To find the biaxial strain in the (001) plane for which the strain normal to the plane of AlGa5N6 (Cm) equals -0.5 % within 0.1 %, we run a series of PBE calculations in the unnamed plane-wave code. We can run calculations at -2.4, -1.2, +1.2 and +2.4 %, and at no other settings.

The search begins at +2.4 %, with a result of -1.1 %.

So far the value is too low. Since a crystal that is stretched in a plane usually gets thinner across it, the next run moves to the side that this points to, with -1.2 %, and gives 0.6 %.

From a linear estimate based on the last two runs, the target lies at about +1.1 %. Running at +1.2 %, the nearest available setting, yields -0.5 %.

With the result inside the tolerance around the target of -0.5 %, the search is complete.